Using MACE-MPA-0 in MACE, we searched for the share of N replaced by C at which the mean nearest-neighbour distance of ZrN (rock salt) equalled 2.3442 Å within 0.0030 Å. Calculations were limited to the settings 0, 25, 50, 75 and 100 %.

The search started with a run at 100 %, which gave 2.3646 Å.
With the first run at the end of the available range and its result too high, every remaining candidate lay on one side. We took 50 % next and obtained 2.3203 Å.
The linear estimate from the last two runs was about 77 %. The closest setting available was 75 %, and it gave 2.3440 Å.
This was within the tolerance of the target, and the search ended after three runs.